### Search for a specific ionisation energy among sheets that contain indium

The aim was to find, among 10 sheets that contain indium, a crystal whose ionisation energy is 6.200 eV to within 0.040 eV. Each candidate was calculated separately using r2SCAN+D3(BJ) in the unnamed code.

Earlier calculations provide the mean nearest-neighbour distance for every candidate, as shown in the following table.

| candidate | form | mean nearest-neighbour distance (Å) |
|---|---|---|
| Ga3InSe4 | 2 layers | 2.4731 |
| In2SeS | 2 layers | 2.5827 |
| InTe | parallel, Te over a hollow | 2.8136 |
| InSbS | 4 layers | 2.6243 |
| GaIn2Se3 | single layer | 2.5122 |
| In2Bi2Sb2Te9 | 2 layers | 2.9750 |
| In2Se3 | single layer | 2.5945 |
| In6Se5S | single layer | 2.6133 |
| InS | 3 layers | 2.5226 |
| InGeTe3 | 2 layers | 2.6287 |

Among sheets that contain indium, a larger mean nearest-neighbour distance has generally gone together with a lower ionisation energy in earlier results. The selection here is guided accordingly. The first candidate is InGeTe3, with a calculated ionisation energy of 5.507 eV. That is too low, so the next candidate should have a smaller mean nearest-neighbour distance: GaIn2Se3, at 2.5122 Å. It gave 6.165 eV. That matches the target of 6.200 eV, so this crystal is the one looked for.